This entry determines the biaxial strain in the (001) plane at which the band gap of AgHgSI (Pmma) reaches 2.367 eV, within 0.006 eV, using HSE06 calculations in VASP. The crystal structures had been relaxed with r2SCAN before these calculations. Runs exist for 0, +0.8, +1.6 and +2.4 % only.

The search begins at 0 %, with a result of 2.281 eV. Too low a value at the very first setting, which lies at one end of the range, leaves settings on one side only. Of these, +0.8 % is tried next and gives 2.319 eV. The last two runs, joined by a straight line, point to roughly +1.81 %. +1.6 % is the closest setting available and yields 2.353 eV. The direction was right but the step too small. At +2.4 %, further on, the result is 2.383 eV. Settings +1.6 % and +2.4 % sit next to each other, and their results enclose 2.367 eV without either falling within the tolerance. Closest is +1.6 %, giving 2.353 eV. A linear estimate puts the target at about +1.97 %.